The aim is to identify, among 9 crystals of space group P4/nmm, a crystal with a minimum direct gap of 0.90 eV within 0.04 eV, calculating the minimum direct gap of one candidate after another with r2SCAN+rVV10 in VASP 6.6.1. All structures were first relaxed with r2SCAN, and the properties were then calculated on those geometries. Already known for all of them, the mean atomic mass is shown in the following table.

| candidate | mean atomic mass (u) |
|---|---|
| Pb2SeS | 131.36 |
| LaCuTeO | 86.51 |
| KMgBi | 90.79 |
| NaMgSb | 56.35 |
| LaCuSO | 62.63 |
| Ge2SeS | 64.07 |
| BaCdSbF | 97.62 |
| BaCdAsF | 85.92 |
| Sn2SeS | 87.11 |

For crystals of space group P4/nmm, earlier calculations indicate that where the mean atomic mass is higher, the minimum direct gap is mostly smaller. This trend steers the search. The calculation for Pb2SeS, the first candidate, yields a minimum direct gap of 0.60 eV. To bring the result up, a crystal with a lower mean atomic mass is needed, and BaCdSbF, with a mean atomic mass of 97.62 u, gives 0.55 eV. With BaCdSbF the value went the wrong way, despite what the mean atomic mass suggested, so more than the mean atomic mass is at work here. Further candidates follow. Since the result lies below the target, the next candidate should have a lower mean atomic mass. The crystal LaCuTeO, with 86.51 u, gives 1.50 eV. A straight line through the last two results puts the target at a mean atomic mass of about 93.53 u. Of the candidates left, KMgBi comes nearest, at 90.79 u, and gives 0.90 eV. With this the result falls inside the tolerance, which identifies the crystal that was looked for.